Task: among 12 iodine-doped crystals, find one with a substitution energy of -0.66 eV, within 0.06 eV. Method: PBEsol. Program: VASP. One candidate per run.

For each candidate, earlier calculations provide the distance to the site's neighbours. These values are listed below.

| candidate | crystal structure | defect | mean distance to neighbours (Å) |
|---|---|---|---|
| In4SeS3 | Pm | I-doped, cell of 32 atoms | 3.027 |
| ZnGeCS | I2_12_12_1 | I-doped, cell of 32 atoms | 2.700 |
| Hg2SeS | P3m1 | I-doped, cell of 36 atoms | 3.030 |
| TiSn2Se6 | – | I-doped, sheet, cell of 27 atoms | 3.115 |
| ZnCdSeS | P3m1 | I-doped, cell of 36 atoms | 2.899 |
| Cd3TeS2 | Cmc2_1 | I-doped, cell of 36 atoms | 3.035 |
| Cu3AsSe4 | I-42m | I-doped, cell of 32 atoms | 2.709 |
| FeSe2 | Pnnm | I-doped, cell of 24 atoms | 2.521 |
| Se | P3_121 | I-doped, cell of 27 atoms | 2.821 |
| MnSe | R-3m | I-doped, cell of 28 atoms | 2.935 |
| Al2SeS | – | I-doped, sheet, cell of 36 atoms | 2.758 |
| LiInAsCl | R3m | I-doped, cell of 28 atoms | 2.858 |

Earlier data on iodine-doped crystals: distance to the site's neighbours and substitution energy mostly move in opposite directions. So a larger distance to the site's neighbours points to a lower substitution energy. This guides the selection. I-doped Al2SeS is calculated first. The substitution energy is 1.51 eV. The result is too high. Next is a crystal with a larger distance to the site's neighbours: I-doped TiSn2Se6, with 3.115 Å. It gives -0.65 eV. The result is within the tolerance. This crystal is the answer. The search took two runs.